# Matching a target minimum optical phonon frequency within crystals of space group I4/mmm

Task: among 9 crystals of space group I4/mmm, find one with a minimum optical phonon frequency of 27 cm⁻¹, within 6 cm⁻¹. Method: rev-vdW-DF2. Program: VASP. One candidate per run.

Earlier calculations give the volume per atom of each candidate. The table lists them.

```
candidate  volume per atom (Å³)
TiGe3                      17.3
HgI                        35.4
Al3Mo                      15.0
HgBr                       30.6
HfH2                        8.6
Cd2Pd                      18.5
HgCl                       27.6
LiI                        31.4
HgF                        18.8
```

Among crystals of space group I4/mmm, a larger volume per atom mostly goes with a lower minimum optical phonon frequency, according to earlier results. We use this to choose the next candidate. HgCl is calculated first. The minimum optical phonon frequency is 38 cm⁻¹. The result is too high. Next is a crystal with a larger volume per atom: HgBr, with 30.6 Å³. It gives 34 cm⁻¹. The last result is too high, so the search moves to a larger volume per atom. LiI (31.4 Å³) gives 44 cm⁻¹. The result for LiI moved away from the target. This goes against the rule of thumb. So the volume per atom is not all that counts. The search goes on. Being above the target, this result leads us to HgI, which has a larger volume per atom of 35.4 Å³. The calculation returns 26 cm⁻¹. This is the crystal we were looking for. No further candidate is needed.